The pressure is sought at which GaIn3Te4 (I422) has a density of 6.27 g/cm³ (tolerance 0.02 g/cm³). Runs are done with PBE in GPAW. Runs can only be made at the following settings: 0, 0.5, 1 and 1.5 GPa.

Starting at 0 GPa, the result is 5.99 g/cm³. The result so far is too low, and pressure raises the density. On that basis the search continues with 1 GPa, which returns 6.27 g/cm³. That meets the target of 6.27 g/cm³ within the set tolerance, so no further runs are needed.